### Which of the crystals of three elements has the density we need

This search covers 13 crystals of three elements and looks for a density of 2.75 g/cm³ within 0.20 g/cm³, using PET-MAD-S 1.6+D3(BJ) as implemented in UPET for one candidate after another.

The candidates and their known mean atomic mass are listed in the table below.

| candidate | structure | mean atomic mass (u) |
|---|---|---|
| YSc2F9 | P-3m1 | 29.2 |
| WMoSe4 | P-3m1 | 99.3 |
| BaCa2F6 | Immm | 36.8 |
| TiSiO4 | P321 | 23.3 |
| K2PdCl4 | P4/mmm | 46.6 |
| WMoS4 | P-6m2 | 68.0 |
| Mg3WO6 | R-3 | 35.3 |
| ScAl3N4 | P-43m | 22.7 |
| GaIn3Se4 | P3m1 | 91.3 |
| ZrHfS4 | P-3m1 | 66.3 |
| CsPbCl3 | cubic perovskite | 89.3 |
| HfSeS | P-3m1 | 96.5 |
| MgZnF4 | I4_1md | 27.6 |

Among crystals of three elements, a higher mean atomic mass mostly goes with a higher density, according to earlier results. This tells us where to look first. First up is ZrHfS4, with a result of 4.89 g/cm³. Too high. The next candidate is YSc2F9, with a lower mean atomic mass of 29.2 u, and it gives 2.75 g/cm³. That is within the tolerance, so this is the crystal we were looking for.